Among 12 crystals of three elements, we search for one with a maximum zone-centre phonon frequency without LO shift of 510.88 cm⁻¹ within 20.00 cm⁻¹, calculating each candidate separately with MACE-MPA-0 in MACE 0.3.16.

For each candidate, the mean nearest-neighbour distance from earlier calculations is listed here.

| candidate | structure | mean nearest-neighbour distance (Å) |
|---|---|---|
| SrCaO2 | P-6m2 | 2.5007 |
| Ti2RuC | P6_3/mmc | 2.2542 |
| GeSn2C | P-4m2 | 2.3571 |
| InAgPb2 | P-6m2 | 2.9846 |
| AgAuPb2 | Heusler | 3.1733 |
| ZrNbO4 | P-4m2 | 2.0695 |
| Hf2Mo3N5 | I4/mmm | 2.1661 |
| Al3NiPt | P3m1 | 2.4825 |
| K2SnI6 | P4/mnc | 3.1032 |
| LiAg3Cl4 | C2/m | 2.7120 |
| NbVNi6 | C2/m | 2.5317 |
| Ac2ZnSn | Heusler | 3.4844 |

For crystals of three elements, a larger mean nearest-neighbour distance mostly goes with a lower maximum zone-centre phonon frequency without LO shift, as earlier results show. We use this to choose. For AgAuPb2, the first candidate, the result is 67.49 cm⁻¹. Too low, then. Next is Hf2Mo3N5, whose mean nearest-neighbour distance of 2.1661 Å is smaller, and it yields 580.29 cm⁻¹. The last two results, joined by a straight line, point to a mean nearest-neighbour distance of about 2.3024 Å. Nearest among those left is Ti2RuC (2.2542 Å), which yields 520.14 cm⁻¹. That result matches the target of 510.88 cm⁻¹, and the search stops after three runs.